**Finding the strain along [1-100] under uniaxial stress that gives ScTaSbP (P-6m2) a set density**

Find, with PET-OMat-S in UPET 0.3.1, the strain along [1-100] under uniaxial stress that gives ScTaSbP (P-6m2) a density of 7.896 g/cm³ within 0.005 g/cm³. The calculations can be run at -2.4, -1.2, 0, +1.2 and +2.4 % and at no other setting.

The first run, at +2.4 %, gives 7.826 g/cm³. Because stretching a crystal usually lowers its density, a value that is too low calls for 0 %. Result: 7.876 g/cm³.

The last two runs, joined by a straight line, point to about -1.0 %. At -1.2 %, the closest available, the result is 7.899 g/cm³. This is within the tolerance of the target, so the search ends.